# Cs4HfTiCl12 (R-3m): the pressure that gives a chosen minimum direct gap

At which pressure does the minimum direct gap of Cs4HfTiCl12 (R-3m) reach 3.64 eV, within 0.01 eV? Calculations with HSEsol in VASP answer this. Before these calculations, the structures were relaxed with PBEsol. Calculations can be done at 0, 2, 4 and 8 GPa and at no other setting.

The first run, at 0 GPa, gives 3.70 eV. A value that is too high at the outermost setting leaves a single direction open. The search therefore continues with 2 GPa and obtains 3.64 eV. This is within the tolerance, and the search ends.